# Selecting among crystals that contain zirconium by effective hole mass

This section follows a search through 12 crystals that contain zirconium for an effective hole mass of 1.99 mₑ, with a tolerance of 0.08 mₑ, where each candidate was calculated in turn with mBJ in VASP 6.6.1. The calculations start from structures that had already been relaxed with r2SCAN. Known from earlier work, the minimum direct gap of each candidate appears in the table below.

<table>
<tr><th>candidate</th><th>structure</th><th>minimum direct gap (eV)</th></tr>
<tr><td>ZrGeO4</td><td>Cmmm</td><td>2.9</td></tr>
<tr><td>ZrHfGe2O8</td><td>P2</td><td>4.8</td></tr>
<tr><td>ZrZnCu2Se3S</td><td>P1</td><td>1.4</td></tr>
<tr><td>BaZrHfPbO6</td><td>I-4</td><td>4.6</td></tr>
<tr><td>CaZr2PbO6</td><td>Pmm2</td><td>4.4</td></tr>
<tr><td>Sr3Zr2PbO9</td><td>P4/mmm</td><td>2.5</td></tr>
<tr><td>ZrSnPb2O6</td><td>Cm</td><td>3.5</td></tr>
<tr><td>ZrTiGe2O6</td><td>P4mm</td><td>3.2</td></tr>
<tr><td>LaZrNO2</td><td>Pmma</td><td>1.8</td></tr>
<tr><td>ZrTiSn2O6</td><td>P4mm</td><td>2.4</td></tr>
<tr><td>Ca2ZrHfO6</td><td>Fm-3m</td><td>4.6</td></tr>
<tr><td>ZrHf2SiO8</td><td>Cmm2</td><td>4.1</td></tr>
</table>

Since earlier results for crystals that contain zirconium mostly pair a larger minimum direct gap with a larger effective hole mass, candidates were chosen with this in mind. The first calculation, for LaZrNO2, gives an effective hole mass of 0.81 mₑ. As the result falls short of the target, ZrSnPb2O6, with a larger minimum direct gap of 3.5 eV, is calculated next and gives 0.81 mₑ. To raise the value, the search moves to a larger minimum direct gap and takes ZrHfGe2O8 (4.8 eV), which gives 1.97 mₑ. This is the crystal that was sought, and the search ends here.